The question is which biaxial strain in the (11-20) plane gives Ga3AsPN (P3m1) a density of 4.90 g/cm³, allowing a deviation of 0.01 g/cm³. I answer it with UPET 0.3.1, at the PET-OMAD-S level. Calculations can be done at 0, +1.2, +2.4 and +3.6 % and at no other settings.

The first run, at 0 %, gives 5.11 g/cm³. I next try +1.2 %, because the current value is too high and stretching a crystal usually lowers its density. The run gives 5.04 g/cm³.

On a straight line through the last two runs the target lies at about +3.6 %, so I go to +3.6 %, the nearest setting on offer. It gives 4.90 g/cm³. This is within the tolerance, so I stop here.

All runs mentioned above appear in the following table in the order of their making.

| strain (%) | density (g/cm³) |
|---|---|
| 0 | 5.11 |
| 1.2 | 5.04 |
| 3.6 | 4.90 |